# Biaxial strain in the (001) plane as a handle on the band gap of InAlN2 (I-42d)

Task: find the biaxial strain in the (001) plane at which the band gap of InAlN2 (I-42d) reaches 2.30 eV, within 0.01 eV. Each trial is an HSE06@PBE calculation in GPAW. The crystal structures were relaxed beforehand with PBEsol, a different method from the one used for these values. You may choose from 0, +1.2, +2.4 and +3.6 %, and no other settings are possible.

The first run, at 0 %, gives 2.51 eV.

Since the starting setting was an extreme one and its result came out too high, the search can only move in one direction. Trying +1.2 % gives 2.39 eV.

Taking a straight line through the last two points, the target falls at about +2.1 %. Running at the nearest setting, +2.4 %, gives 2.30 eV.

That is close enough to 2.30 eV: +2.4 % gives 2.30 eV, and three runs were needed.